This section determines the share of In replaced by Sc at which InAlN2 (P3m1) attains a band gap of 3.5 eV, with a tolerance of 0.1 eV. All runs use LAK in VASP 6.6.1. The structures used here come from an earlier relaxation with PBEsol. The available runs are limited to 0, 33.3, 66.7 and 100 %.

The first run, at 0 %, gives 1.7 eV. The opening run sat at one end of the range of settings. Its value is too low. This leaves only the settings on one side. The search continues with 66.7 %, which yields 3.5 eV. This meets the target of 3.5 eV within the tolerance. The search stops after two runs.